### Effective electron mass across a set of crystals that contain mercury

This section looks for an effective electron mass of 0.667 mₑ, to within 0.030 mₑ, among 14 crystals that contain mercury. The effective electron mass of each candidate is computed separately with PBEsol in VASP. The table below lists the band gap of each candidate from earlier calculations.

```
candidate        structure  band gap (eV)
Li2HgSiSe4            Aem2          1.697
ZnBeHgTe3             P3m1          0.502
Ba2CdHgTe4          Pmn2_1          0.891
Cd3HgSeS3             P3m1          0.300
Mg3Zn3Cd4Hg2S12       P31m          1.245
KYHg2Cl8                Cm          1.949
Zn2BeHgTe4           I-42m          0.983
K2HgF4              I4/mmm          1.832
Zn2BeHgTe2Se2         Pmm2          0.301
MgCdHgTe3             P3m1          0.293
ZnHgPbSe3             P3m1          0.587
Mg8Hg4Te7Se4S         P3m1          0.302
Ag6HgCl8             Fm-3m          0.755
ZnBeHgTe3               Cm          0.948
```

Earlier results for crystals that contain mercury show that those with a larger band gap mostly have a larger effective electron mass. This trend guides the choice of candidates.

For the first candidate, Mg8Hg4Te7Se4S, the effective electron mass comes out as 0.048 mₑ.

This is too low, so a crystal with a larger band gap is next: Li2HgSiSe4, with a band gap of 1.697 eV. It gives 0.228 mₑ.

The result falls short of the target. The next candidate therefore has a larger band gap: KYHg2Cl8 (1.949 eV), which gives 0.859 mₑ.

A straight line through the last two results puts the target at a band gap of about 1.872 eV. Of the remaining candidates, K2HgF4 comes nearest (1.832 eV) and gives 0.679 mₑ.

This crystal satisfies the tolerance and is the one looked for, and the search concludes after four runs.